### Finding the thickness of a film with (110) faces that gives ZnTe (zinc blende) a target ionisation energy

This workflow searches for the thickness of a film with (110) faces that brings the ionisation energy of ZnTe (zinc blende) to 5.145 eV (tolerance 0.006 eV). Each run is a PBEsol calculation in GPAW. No intermediate settings are available, as runs are limited to 4.3, 8.6, 12.9 and 17.2 Å.

The search begins with a run at 8.6 Å. The result is 5.184 eV. Since the value is too high and one run gives no sense of direction, 17.2 Å is tried next. The result is 5.125 eV. The target lies between the results at 8.6 Å and 17.2 Å, so the next run is at 12.9 Å, between the two. It gives 5.141 eV. With this value inside the tolerance, the workflow finishes.